Strain along [001] under uniaxial stress as a route to a target volume per atom in MgCdW2O8 (P2)

To find the strain along [001] under uniaxial stress that brings the volume per atom of MgCdW2O8 (P2) to 11.900 Å³ within 0.007 Å³, runs with r2SCAN in GPAW 26.7.0 are made at several settings. Runs could be performed at 0, +1.2, +2.4 and +3.6 % and at no other settings.

The search begins at 0 %, which gives 11.760 Å³.

Here the value was too low, and stretching a crystal usually gives it more volume. The next setting chosen on that basis was +2.4 %, giving 11.851 Å³.

Drawing a straight line through the last two results puts the target near +3.7 %, so the next run is at +3.6 %, the closest setting available. It gives 11.900 Å³.

Since this is within the tolerance of the target value, the search was complete after three runs.

The runs described above are collected in the table below, in the order in which they were carried out.

```
strain (%),volume per atom (Å³)
0,11.760
2.4,11.851
3.6,11.900
```